## Sc (bcc) and the volume per atom needed for a target pressure

We look for the volume per atom that brings the pressure of Sc (bcc) to −3.5 GPa, within 0.5 GPa, using RPBE calculations in VASP 6.6.1. We can compute the crystal only at 22.821, 24.894, 25.931, 26.97, 28.007 and 29.045 Å³.

At 26.97 Å³, the calculation returns −1.8 GPa.

The current value is too high. It is known that a smaller volume means a higher pressure, so the search shifts to 29.045 Å³ and finds −4.6 GPa.

A linear estimate places the target around 28.2 Å³. We take the nearest setting, 28.007 Å³, and obtain −3.3 GPa.

That meets the target of −3.5 GPa within the tolerance, so no further runs are needed.